The runs below search for the biaxial strain in the (100) plane that gives Al2Cu (I4/mcm) a volume per atom of 14.69 Å³, allowing 0.04 Å³ either way. They were done with EAM in LAMMPS 22 Jul 2025. The settings covered by the runs are -2.4, -1.2, 0, +1.2 and +2.4 %. No other settings can be checked with this data.

The search starts at +2.4 %, where the result is 15.11 Å³.

Because stretching a crystal usually gives it more volume, a value that is too high tells us which side to search next. The next setting is 0 %, with a result of 14.72 Å³. That meets the target: at 0 %, the result is 14.72 Å³. The search took two runs.